The question is which of 8 crystals of two elements has a maximum zone-centre phonon frequency without LO shift of 200.2 cm⁻¹, to within 10.0 cm⁻¹. The maximum zone-centre phonon frequency without LO shift is calculated for one candidate at a time with VASP at the SOGGA level. The following table lists the known mean atomic mass of all candidates.

| candidate | mean atomic mass (u) |
|---|---|
| V3W (Fm-3m) | 84.17 |
| PtSn (NiAs type) | 156.90 |
| YN (rock salt) | 51.46 |
| Cu2O (Pn-3m) | 47.70 |
| NbN (WC type) | 53.46 |
| PdSn (NiAs type) | 112.56 |
| PtPb2 (fluorite) | 203.16 |
| CoNi3 (Cu3Au type) | 58.75 |

Which candidate to try is decided with reference to crystals of two elements, for which earlier work shows that a higher mean atomic mass is mostly accompanied by a lower maximum zone-centre phonon frequency without LO shift.

First in line is CoNi3, with a calculated maximum zone-centre phonon frequency without LO shift of 297.0 cm⁻¹.

As the result exceeds the target, the next candidate should have a higher mean atomic mass. V3W, with 84.17 u, yields 293.4 cm⁻¹.

To lower the result, a candidate with a higher mean atomic mass is needed, and PtSn (156.90 u) is calculated next, giving 195.5 cm⁻¹.

The result agrees with the target of 200.2 cm⁻¹ to within the tolerance, so this crystal is the one required.